## Finding the biaxial strain in the (001) plane that gives SiGe3Sn4 (Cm) a chosen strain normal to the plane

For SiGe3Sn4 (Cm), the strain normal to the plane should reach 1.11 %, within 0.20 %. The task is to find the biaxial strain in the (001) plane at which this happens. Each run is a PW91 calculation in VASP 6.6.1. The calculations can only be done at -3, -1.5, +1.5 and +3 %.

The first calculation is at −3 %. The result is 2.18 %. So far the result is too high. Since a crystal that is stretched in a plane usually gets thinner across it, the next setting should be −1.5 %. The run with −1.5 % gives 1.07 %. This result is within the tolerance of the target. The search ends here. An interpolation between the runs gives about −1.55 % for exactly 1.11 %.